The surface energy of films with (010) faces that contain arsenic: a search for a given value

To identify which of 11 films with (010) faces that contain arsenic reaches a surface energy of 0.561 J/m² within 0.020 J/m², the surface energy is calculated candidate by candidate with PBEsol as implemented in VASP 6.6.1. Values of the mean nearest-neighbour distance are available from earlier calculations for all candidates and are collected in the table below.

| candidate | crystal structure | film | mean nearest-neighbour distance (Å) |
|---|---|---|---|
| CoAs(010) | Pnma | 3.4 Å | 2.300 |
| AlIn2AsP2(010) | Cm | 4.1 Å | 2.394 |
| GaIn2SbAs2(010) | Imm2 | 6.4 Å | 2.564 |
| Al2GaAs2P(010) | Imm2 | 11.9 Å | 2.391 |
| Al2Ga3Sb4As(010) | Cm | 6.4 Å | 2.575 |
| Al3Ga2AsP4(010) | Cm | 5.8 Å | 2.351 |
| Al2SbAs(010) | Cm | 10.6 Å | 2.639 |
| Al3SbAsP(010) | Cm | 4.1 Å | 2.380 |
| AlBAsN(010) | Cm | 3.9 Å | 1.669 |
| Ga2InAs3(010) | Cmc2_1 | 3.5 Å | 2.444 |
| Al5InAs6(010) | Cm | 18.3 Å | 2.462 |

Earlier results indicate that, within films with (010) faces that contain arsenic, the surface energy mostly falls as the mean nearest-neighbour distance rises: those with a larger mean nearest-neighbour distance have a lower surface energy. The search was directed on this basis.

The search is begun with Ga2InAs3(010), giving 0.474 J/m². The result lies below the target. Accordingly, Al3SbAsP(010), whose mean nearest-neighbour distance of 2.380 Å is smaller, is calculated next and gives 0.628 J/m². A linear estimate from the two most recent results suggests a mean nearest-neighbour distance of roughly 2.408 Å. The closest candidate left is AlIn2AsP2(010), at 2.394 Å, which yields 0.590 J/m². After three runs, the search was concluded without a match. A mean nearest-neighbour distance between 2.394 Å and 2.444 Å is indicated for the sought crystal by the guiding rule and the data collected, but no untried candidate lies within that range. The nearest result was that of AlIn2AsP2(010), 0.590 J/m².